### Finding the biaxial strain in the (0001) plane at which Ti (hcp) reaches a target volume per atom

The aim was to find the biaxial strain in the (0001) plane that brings the volume per atom of Ti (hcp) to 17.912 Å³, within a tolerance of 0.020 Å³, on the basis of MEAM calculations carried out in LAMMPS. Runs can be carried out only at 0, +0.5, +1 and +1.5 %, with no intermediate settings.

A first calculation at +1 % gives a value of 17.817 Å³.
With the current value too low, the choice of the next setting follows from the fact that stretching a crystal usually gives it more volume. Accordingly, +1.5 % is calculated next and yields 17.921 Å³.
With this result inside the tolerance, the search stops, having taken two runs in total.
Interpolated between the runs, the setting giving precisely 17.912 Å³ lies at about +1.457 %.